Selection by formation energy among crystals that contain aluminium

The formation energy of 9 crystals that contain aluminium is computed candidate by candidate at the vdW-DF-cx level in SIESTA 5.4.2 until a value of −1.84 eV/atom within 0.10 eV/atom is obtained.

Below, the candidates are given with the mean nearest-neighbour distance known from earlier calculations.

```
candidate    structure  mean nearest-neighbour distance (Å)
Al5Sb3As2          R3m                                 2.56
ScAlGaInO6          R3                                 1.97
LaYAl2S6           R32                                 2.47
AlTlSb2          P-4m2                                 2.75
Zr10AlSi6Sn      P-31m                                 2.76
LaSc2AlO6           R3                                 2.00
YAlO3              R32                                 2.02
Al3SbN2           P3m1                                 2.05
AlAgSe2            R3m                                 2.44
```

Among crystals that contain aluminium, a higher formation energy has mostly been found together with a larger mean nearest-neighbour distance in earlier work. The selection is guided accordingly.

Calculation of the first candidate, Zr10AlSi6Sn, gives −0.74 eV/atom.

The value exceeds the target, so a candidate with a smaller mean nearest-neighbour distance is chosen. For LaYAl2S6 (2.47 Å), −1.84 eV/atom is obtained.

This crystal is therefore the one sought, and the search was ended after two runs.